The band gap of SnS2 (CdI2 type) is to reach 2.348 eV within 0.004 eV. The number of layers needed is found by calculations with HSE06@PBE in GPAW. Crystal structures relaxed with r2SCAN+D3(BJ) before these calculations. Of all settings, only 1, 2, 3 and 5 layers can be used for runs.

At 3 layers: 2.377 eV.

Too high. One run does not show which way to go, so a second run at 2 layers: 2.383 eV.

Going the other way, to 5 layers, gives 2.347 eV.

The search is complete after three runs, as this result lies within tolerance.